# Finding the biaxial strain in its plane that gives NbS2 (single layer) a chosen mean nearest-neighbour distance

We vary the biaxial strain in its plane for NbS2 (single layer). The goal is a mean nearest-neighbour distance of 2.505 Å, within 0.003 Å. The calculations use PBE in CP2K. The calculations can be done only at 0, +1.5, +3 and +6 %.

At 0 %, the first run gives 2.494 Å.
Our value is too low. It is known that stretching a crystal usually moves its atoms apart. This points to +1.5 % as the next setting. With +1.5 %, the value is 2.507 Å.
The tolerance is met. The search took two runs in total.
By interpolation between the runs, the value 2.505 Å lies at about +1.27 %.